Search among crystals of 5 elements for a target formation energy

The search covers 12 crystals of 5 elements, with a target formation energy of -3.31 eV/atom and a tolerance of 0.10 eV/atom. Calculations are made with r2SCAN in VASP, one candidate at a time. Earlier calculations give the following values of mean nearest-neighbour distance for the candidates.

| candidate | mean nearest-neighbour distance (Å) |
|---|---|
| Mg5PbTeSe4S (Cm) | 2.592 |
| BaSrTaSnO6 (P4mm) | 2.195 |
| YSc2AlSi4O14 (C2) | 1.704 |
| SrMgZrVO6 (F-43m) | 2.093 |
| Y2Sc2AlInN6 (Cm) | 2.228 |
| Cd4Si3GeAs4P4 (P1) | 2.364 |
| CdCu4HgSn2Te8 (Amm2) | 2.643 |
| Ni2PdPtSi2Ge2 (Pm) | 2.356 |
| AlGa3In2Sb5As (Cm) | 2.629 |
| Cd2HgTeSeS (C2) | 2.646 |
| ZnCu2GeTeSe3 (P1) | 2.430 |
| CaAlInTe2S2 (C2) | 2.459 |

Earlier results for crystals of 5 elements show that those with a larger mean nearest-neighbour distance mostly have a higher formation energy. This is used to guide the choice of candidates. A formation energy of -0.24 eV/atom is obtained for AlGa3In2Sb5As, the first candidate. Too high. A smaller mean nearest-neighbour distance is chosen next, that of YSc2AlSi4O14 (1.704 Å), which yields -3.38 eV/atom. This crystal is therefore the one that was sought, and the search ends.